### Which of the crystals that contain selenium has the wanted band gap

Using GPAW with PBEsol, we calculate the band gap of 12 crystals that contain selenium one at a time, until one reaches 0.330 eV within 0.070 eV. The crystal structures used here had been relaxed beforehand with r2SCAN. Below, the candidates are listed with their mean atomic mass, which we know beforehand.

\begin{tabular}{lrr}
\hline
candidate & structure & mean atomic mass (u) \\
\hline
Ga2TeSeS & Cc & 76 \\
ZnBeCdSe3 & P3m1 & 71 \\
Al4Cu2AsPSe4 & C222 & 55 \\
NaPSe2 & C2/m & 53 \\
TeSeO6 & R-3 & 38 \\
Cu3Se2 & P-42\_1m & 70 \\
SnPbTeSe & P4/mmm & 133 \\
AlGaIn6Se8 & Amm2 & 89 \\
Cd2TeSe & P4/nmm & 108 \\
ZnCd3PbTe4Se & C222 & 120 \\
Na3TaSe3S & R3m & 65 \\
WSe3 & P4/ncc & 105 \\
\hline
\end{tabular}

Earlier results for crystals that contain selenium show that those with a higher mean atomic mass mostly have a smaller band gap. We use this to guide the choice of candidates. For ZnBeCdSe3, the first crystal we calculate, the band gap is 0.988 eV. The result is above the target. We therefore choose a candidate with a higher mean atomic mass, namely AlGaIn6Se8 at 89 u, and obtain 0.320 eV. This is close enough to the target, so we have found the crystal in question.